This search asks which of 12 crystals that contain tellurium has a density of 6.00 g/cm³ to within 0.10 g/cm³. Candidates are calculated one by one with MACE-MPA-0, using MACE. For guidance, the table below gives the known mean atomic mass of each candidate.

| candidate | structure | mean atomic mass (u) |
|---|---|---|
| Pb4TeSeS2 | C2/m | 137 |
| Zn6Te5S | P31m | 89 |
| Hg3PbTe4 | Pm-3m | 165 |
| MgZn5Te6 | Cm | 93 |
| Te2SO9 | Cmmm | 36 |
| ZnCd2HgTe4 | Pm | 125 |
| MgZnTe2 | R3m | 86 |
| NbVTe4 | Cmmm | 109 |
| FeCo2Te4 | C2/m | 98 |
| LiInTe2 | P3m1 | 94 |
| LiInTeSe | P3m1 | 82 |
| CdPb5Te6 | C2/m | 160 |

The choice is guided by a trend seen in earlier results for crystals that contain tellurium: a higher mean atomic mass mostly means a higher density.

First we calculate CdPb5Te6 and obtain 7.74 g/cm³. Too high, so we pick a lower mean atomic mass. For ZnCd2HgTe4, with 125 u, we get 5.95 g/cm³. The search ends here, since this crystal is the one sought.